### Dependence of the band gap of BeSiAs2 (I-42d) on thickness of a film with (110) faces

The question addressed is at which thickness of a film with (110) faces the band gap of BeSiAs2 (I-42d) comes to 0.449 eV, within 0.020 eV. It is answered with WC calculations in GPAW 26.7.0. The geometries used here were obtained from an earlier relaxation with r2SCAN. Only the settings 3.8, 7.5, 11.3 and 15.1 Å are available for runs.

A value of 0.383 eV results from the initial run at 15.1 Å. The first run was made at one end of the available settings, and its value was too low. Only settings on one side remain, so 11.3 Å was run next. It gave 0.438 eV. The result is close enough to 0.449 eV, so the search is ended. In total, two runs were made.